Which of the crystals of space group P-4m2 has the band gap we want

The goal is to find, among 9 crystals of space group P-4m2, one with a band gap of 2.24 eV to within 0.09 eV. We compute the band gap candidate by candidate, using MS2 in GPAW. Before any of these calculations, the crystal structures had been relaxed with PBEsol, which is another method. The table gives the mean atomic mass for all the candidates, known beforehand.

\begin{tabular}{lr}
\hline
candidate & mean atomic mass (u) \\
\hline
YNbO4 & 41.0 \\
NaCuHgTe2 & 108.5 \\
Ga3InSb4 & 101.4 \\
SiSnC2 & 42.7 \\
ScNbO4 & 33.6 \\
GaInSb2 & 107.0 \\
LaNbO4 & 49.3 \\
ScInN2 & 46.9 \\
HfTiO4 & 48.4 \\
\hline
\end{tabular}

Because earlier results for crystals of space group P-4m2 show a higher mean atomic mass mostly paired with a smaller band gap, the mean atomic mass guides which candidate to try.

First up is Ga3InSb4, at 0.17 eV. Below the target. Next is YNbO4, whose mean atomic mass is lower at 41.0 u, giving 2.04 eV. A straight line through the last two results puts the target at a mean atomic mass of about 34.5 u. Of the candidates left, ScNbO4 is nearest, at 33.6 u, and gives 2.21 eV. Finally, ScNbO4 comes out at 2.21 eV, close enough to 2.24 eV, and we stop after three runs.